At which thickness of a film with (110) faces does the mean nearest-neighbour distance of SnSb (rock salt) come to 2.919 Å, within 0.003 Å? Calculations with PBEsol in VASP 6.6.1 are used to answer this. Calculations are available only at the following settings: 4.3, 8.6, 12.9 and 17.2 Å.

The first run, at 12.9 Å, gives 2.941 Å. This is too high, and one run does not show which way to move, so a second run is made at 4.3 Å. It gives 2.897 Å. With the target bracketed by 4.3 Å and 12.9 Å, the next setting is 8.6 Å, which lies between them. The value there is 2.920 Å. This value is acceptable, being within the tolerance, and the search concludes with three runs in all.